Finding the biaxial strain in the (0001) plane that gives Nb6WC2N5 (P3m1) the volume per atom we want

We run MACE with MACE-MPA-0 on Nb6WC2N5 (P3m1) and change the biaxial strain in the (0001) plane until the volume per atom lands on 11.20 Å³, within 0.01 Å³. We can only run calculations at 0, +0.5, +1 and +1.5 %, so those are the settings we have to work with.

We start at 0 % and get 10.98 Å³. Right now we are too low. Here the physics helps: stretching a crystal usually gives it more volume. That points us to +1 %, which gives 11.12 Å³. If we draw a straight line through the last two points, it reaches the target near +1.57 %. We run the closest available setting, +1.5 %, and get 11.20 Å³. This one lands close enough to 11.20 Å³, inside the tolerance, and the search ends.